### Finding a crystal with a target density among crystals that contain hafnium

The task: among 15 crystals that contain hafnium, find one with a density of 12.1 g/cm³, within 0.2 g/cm³. Each candidate takes an RPBE calculation in VASP, run one after another.

We already have the mean atomic mass for all of them, as listed below.

```json
[
  {"candidate": "HfMoN2", "structure": "P-6m2", "mean atomic mass (u)": 75.6},
  {"candidate": "Sr2HfSnO6", "structure": "P4/m", "mean atomic mass (u)": 56.8},
  {"candidate": "ZrHf2TiN4", "structure": "I-4m2", "mean atomic mass (u)": 69.0},
  {"candidate": "SrHfAl2O6", "structure": "R32", "mean atomic mass (u)": 41.6},
  {"candidate": "HfN", "structure": "NiAs type", "mean atomic mass (u)": 96.2},
  {"candidate": "Hf3NbN4", "structure": "Pm-3m", "mean atomic mass (u)": 85.6},
  {"candidate": "HfWO4", "structure": "Cmmm", "mean atomic mass (u)": 71.1},
  {"candidate": "ZrHf", "structure": "Cmmm", "mean atomic mass (u)": 134.9},
  {"candidate": "ZrHfN2", "structure": "P-6m2", "mean atomic mass (u)": 74.4},
  {"candidate": "Zr2HfTiO8", "structure": "Immm", "mean atomic mass (u)": 44.7},
  {"candidate": "Hf3Ti3Al2Pt", "structure": "Amm2", "mean atomic mass (u)": 103.1},
  {"candidate": "ZrHfO4", "structure": "P-4m2", "mean atomic mass (u)": 55.6},
  {"candidate": "ZrHfWN3", "structure": "P3m1", "mean atomic mass (u)": 82.6},
  {"candidate": "HfWTe8", "structure": "P422", "mean atomic mass (u)": 138.3},
  {"candidate": "BaSrHf2O6", "structure": "Cmmm", "mean atomic mass (u)": 67.8}
]
```

Earlier results for crystals that contain hafnium show that those with a higher mean atomic mass mostly have a higher density. We use this to guide the choice. Starting with ZrHfO4, we get a density of 7.9 g/cm³. This lies below the target. A crystal with a higher mean atomic mass comes next, namely HfN (96.2 u), and the result is 13.4 g/cm³. A straight line through the last two results puts the target at a mean atomic mass of about 86.6 u. Of the crystals left, Hf3NbN4 (85.6 u) comes nearest, and it gives 12.1 g/cm³. So this is the crystal we wanted, found after three runs.